The question is which biaxial strain in the (110) plane brings the volume per atom of ZrO2 (P4_2/nmc) to 11.350 Å³ within 0.020 Å³. It is answered by runs with PET-OMAD-S in UPET. The available settings are limited to -0.75, 0, +0.75 and +1.5 %.

The first run is at −0.75 % and gives 10.951 Å³. So far the value is too low. It is known that stretching a crystal usually gives it more volume. This points to +0.75 % as the next setting. The result is 11.214 Å³. Joined by a straight line, the last two runs reach the target at about +1.53 %. So the next run is at +1.5 %, the nearest setting available. It gives 11.345 Å³. At +1.5 %, the value of 11.345 Å³ meets the target of 11.350 Å³.